This search looked for a crystal among 13 crystals of space group R3 whose band gap came to 6.982 eV within 0.100 eV, calculating each candidate in turn with G0W0@PBE in VASP. The crystal structures had been relaxed beforehand with LDA. The candidates and their known values of mean atomic mass were as follows.

| candidate | mean atomic mass (u) |
|---|---|
| ScAl2GaO6 | 26.5 |
| MgZnSn2O6 | 42.3 |
| MgZnGe2O6 | 33.1 |
| Mg2TiGeO6 | 26.5 |
| AlGa3O6 | 33.2 |
| Li2TaVO6 | 34.2 |
| MgZnSi2O6 | 24.2 |
| AlGa2InS6 | 47.4 |
| AlIn3O6 | 46.7 |
| ScAlGaInO6 | 35.2 |
| NaLiNb2O6 | 31.2 |
| AlGa2InO6 | 37.7 |
| Al2GaInO6 | 33.5 |

Since earlier results for crystals of space group R3 had mostly paired a higher mean atomic mass with a smaller band gap, this relation was used to pick the next candidate.

The first candidate, ScAlGaInO6, gave a band gap of 5.201 eV. The value lay below the target. ScAl2GaO6, with a lower mean atomic mass of 26.5 u, was calculated next and gave 6.971 eV. This was the crystal that had been looked for, and the search ended.